How the strain along [010] under uniaxial stress can bring RbAgAu6S4 (Cm) to a wanted uniaxial stress

At which strain along [010] under uniaxial stress does the uniaxial stress of RbAgAu6S4 (Cm) come to 1.2 GPa, within 0.3 GPa? This question is answered here with PET-OMat-S calculations in UPET 0.3.1. Only the settings -2, -1, +1 and +2 % were available for the runs.

A first run was made at -2 % and gave -3.1 GPa.

Physics gives a clear hint here: more stretching needs more tensile stress. With the value too low, the next setting to try was +1 %, and it produced 1.4 GPa.

This value is sufficiently close to the target, and so no further runs were needed.

From interpolation between the runs, the setting that gives exactly 1.2 GPa is about +0.87 %.